Calculations with r2SCAN in VASP 6.6.1 were used to determine at which biaxial strain in the (0001) plane the strain normal to the plane of Ge3N4 (P31c) comes to −0.664 %, within 0.100 %. Runs are available at -2, -1, +1 and +2 % and at no other settings, which means the setting in question can only be one of these.

At −1 %, the first value obtained is 0.656 %. It is known that a crystal that is stretched in a plane usually gets thinner across it. With the current value too high, this pointed the search toward +1 %, and the run there gave −0.598 %. That is close enough to −0.664 % to fall within the tolerance, and no further runs were needed.